This section determines the biaxial strain in the (100) plane at which TaMo2CN2 (Cm) attains a density of 10.99 g/cm³, with a tolerance of 0.03 g/cm³. All runs use PBEsol in VASP. Runs are possible at -1.6, -0.8, 0, +0.8 and +1.6 % and at no other setting.

The first run, at +1.6 %, gives 10.88 g/cm³. At this stage the value is too low. Because stretching a crystal usually lowers its density, the search moves to +0.8 %. The result is 11.00 g/cm³. The tolerance is satisfied. The search therefore ends.